The question is which of 13 crystals of space group P-3m1 has a volume per atom of 19.8 Å³, to within 0.5 Å³. To answer it, we calculate the volume per atom candidate by candidate, using SevenNet-0+D3(BJ) in SevenNet.

We already have the mean atomic mass for all candidates, as listed here:

| candidate | mean atomic mass (u) |
|---|---|
| MgB2Cl8 | 30 |
| Ba3ZrPb2O9 | 71 |
| ScGa2InO6 | 40 |
| K3NaSe2O8 | 30 |
| In2TeSe | 109 |
| ZrTiS4 | 45 |
| ZrHfS4 | 66 |
| ZrHf2Se6 | 102 |
| K3NaS2O8 | 24 |
| BaLi2MgP2O8 | 26 |
| Mg2SiO4 | 20 |
| TiSnS4 | 49 |
| TiP2O6F2 | 22 |

Earlier results for crystals of space group P-3m1 show that those with a higher mean atomic mass mostly have a larger volume per atom. We use this to guide our choice.

Our first candidate, BaLi2MgP2O8, gives 12.0 Å³. That is too low, so next we try a crystal with a higher mean atomic mass: ZrHfS4, whose mean atomic mass is 66 u. It gives 21.6 Å³. A linear estimate based on the last two results points to a mean atomic mass of about 58 u. We pick TiSnS4, whose mean atomic mass of 49 u is nearest among the remaining crystals, and get 20.2 Å³. This crystal meets the target of 19.8 Å³, so no more candidates need to be checked. In total the search took three runs.